Search over biaxial strain in its plane for a target minimum direct gap of BiSbSe3 (single layer)

I searched for the biaxial strain in its plane that gave BiSbSe3 (single layer) a minimum direct gap of 0.88 eV within 0.02 eV, calculating each setting with revPBE in FLEUR MaX-R8.1. All structures had been relaxed with PBEsol first, and the calculations here were done on those. Only the settings 0, +1.2, +2.4 and +4.8 % were available for runs, so I could not check anything in between.

I started at +1.2 %, which gave 0.85 eV.
The value was below the target, but a single run gave no direction, so I tried +4.8 % as well. That gave 0.59 eV.
Wrong direction. The next run, at 0 % on the other side, gave 0.93 eV.
In the end there was no suitable setting. The target of 0.88 eV fell between the results of 0 % and +1.2 %, adjacent settings whose values both lay outside the tolerance. The nearer one was +1.2 %, with 0.85 eV, and a linear estimate placed the target near +0.8 %.